## Finding a wanted bulk modulus among crystals of space group Pm

We search 11 crystals of space group Pm for one with a bulk modulus of 177.8 GPa, within 5.0 GPa. Each candidate is calculated in turn with r2SCAN in the unnamed plane-wave code. Here are the formation energies of the candidates, from calculations done before.

| candidate | formation energy (eV/atom) |
|---|---|
| Ga4SbAsP2 | −0.366 |
| In4As3P | −0.375 |
| Li6AsPO8 | −2.337 |
| SiGe2SnO8 | −2.019 |
| In4SbAsP2 | −0.300 |
| Pd3PtSi4 | −0.564 |
| Al4SbAsP2 | −0.533 |
| Al4As3P | −0.650 |
| NiPt3Si4 | −0.637 |
| YMgGaSnN4 | −0.747 |
| Gd3YSc4O12 | −3.822 |

In earlier results for crystals of space group Pm, a higher formation energy usually came with a lower bulk modulus. The search makes use of this.

1. Our first choice is Li6AsPO8, with a result of 74.0 GPa.
2. That falls short. A crystal with a lower formation energy is next, namely Gd3YSc4O12 at −3.822 eV/atom, giving 177.5 GPa.

This is the crystal we were after, which ends the search after two runs.